### Searching point defects in crystals that contain osmium for a chosen change in volume per atom

Here is our question. Which of 10 point defects in crystals that contain osmium has a change in volume per atom of -0.7 %, within 0.1 %? We calculate the change in volume per atom for one candidate at a time, using PET-OMAD-S in UPET 0.3.1. We already know the distance to the site's neighbours for every candidate from earlier calculations. Here they are.

```
candidate  crystal structure                      defect  mean distance to neighbours (Å)
AgOsS3                   R3c  Ru-doped, cell of 30 atoms                           2.3761
YOs2                P6_3/mmc                      25% Sc                           3.1055
V6OsGe                  Pm-3  Ga-doped, cell of 32 atoms                           2.6588
LiOsO3                  R-3c  Bi-doped, cell of 40 atoms                           2.2169
LuOs3B2               P6/mmm  Pt-doped, cell of 36 atoms                           2.2140
Li2NbOsO6                 R3  Pd-doped, cell of 40 atoms                           2.1173
CuOsO3                  R-3c  Ag-doped, cell of 40 atoms                           2.1473
LuOs2               P6_3/mmc                    8.33% Ta                           3.0607
Os2Si3                  Pbcn   P-doped, cell of 40 atoms                           2.6389
LaOs4As12               Im-3  Ge-doped, cell of 34 atoms                           2.5114
```

The distance to the site's neighbours is a good guide here. For point defects in crystals that contain osmium, earlier results show that a larger distance to the site's neighbours mostly means a smaller change in volume per atom. We choose candidates with this in mind. First we calculate Pt-doped LuOs3B2. The result is 0.2 %. This result is too high. So we pick a crystal with a larger distance to the site's neighbours. We choose Ge-doped LaOs4As12, whose distance to the site's neighbours is 2.5114 Å. It gives 0.1 %. The value lies above the target. The next candidate should have a larger distance to the site's neighbours. Ga-doped V6OsGe has 2.6588 Å, and it gives 0.1 %. The target is lower than this. We move to a crystal with a larger distance to the site's neighbours. That is LuOs2 with 8.33% Ta, at 3.0607 Å. The result is -0.7 %. This is the crystal we were looking for. The search stops here.